Among 13 crystals of space group C2/m, is there one whose density comes to 4.6 g/cm³, within 0.3 g/cm³? The density of each candidate is worked out in turn, using PBE in the unnamed code. For every candidate, the mean atomic mass is known in advance:

| candidate | mean atomic mass (u) |
|---|---|
| BiAs | 142 |
| Hf2V2WMo | 123 |
| Nb2VWO8 | 46 |
| Ga4Ni3 | 65 |
| Ba2PbBiO6 | 79 |
| MgSiO3 | 20 |
| HfVCr4C4 | 49 |
| La4CuPdO8 | 61 |
| Se | 79 |
| Y2ScAl3N6 | 32 |
| Mn2Fe2CoNiPt2 | 91 |
| AlInO3 | 38 |
| SnO2 | 50 |

For crystals of space group C2/m, past results indicate that the mean atomic mass and the density tend to rise together. A higher mean atomic mass therefore points to a higher density, which informs the next choice.

1. First up is Nb2VWO8: its density comes out at 6.6 g/cm³.
2. The last result is too high. Going to a lower mean atomic mass means MgSiO3, with 20 u, and its result is 3.2 g/cm³.
3. Joining the last two results with a straight line gives a mean atomic mass of about 31 u for the target, and among the remaining crystals Y2ScAl3N6 (32 u) lies nearest. Its result is 4.8 g/cm³.

That settles it: this is the crystal that meets the target of 4.6 g/cm³.